The task is to find, among 10 films with (0001) faces, a crystal with a surface energy of 0.62 J/m², to within 0.08 J/m², calculating one candidate at a time with r2SCAN in VASP. Each candidate's mean nearest-neighbour distance is already known from earlier calculations, and the table below lists them:

| candidate | crystal structure | film | mean nearest-neighbour distance (Å) |
|---|---|---|---|
| LaCl3(0001) | P6_3/m | 6.6 Å | 2.801 |
| SiO2(0001) | P3_221 | 10.9 Å | 1.589 |
| Zr3N2(0001) | R-3c | 5.2 Å | 2.103 |
| BaPb3(0001) | R-3m | 5.7 Å | 3.331 |
| Cu3Sn(0001) | P6_3/mmc | 4.3 Å | 2.586 |
| Zr(0001) | P6/mmm | 5.2 Å | 2.895 |
| Ga2O3(0001) | R-3c | 11.2 Å | 1.887 |
| La2O3(0001) | P-3m1 | 18.1 Å | 2.431 |
| Te(0001) | P3_121 | 8.0 Å | 2.673 |
| NbSi2(0001) | P6_222 | 6.6 Å | 2.582 |

Earlier results for films with (0001) faces show that a larger mean nearest-neighbour distance mostly goes with a lower surface energy, and we use that to pick the next candidate.

1. The first candidate is Cu3Sn(0001), with a surface energy of 1.03 J/m².
2. The value lies above the target. A crystal with a larger mean nearest-neighbour distance should help, so LaCl3(0001) (2.801 Å) is next, giving 0.45 J/m².
3. Drawing a straight line through the last two points, the target should sit near a mean nearest-neighbour distance of 2.738 Å. The closest remaining candidate is Te(0001), at 2.673 Å, which gives 0.57 J/m².

With that result, close to 0.62 J/m², this crystal is the one the search was looking for.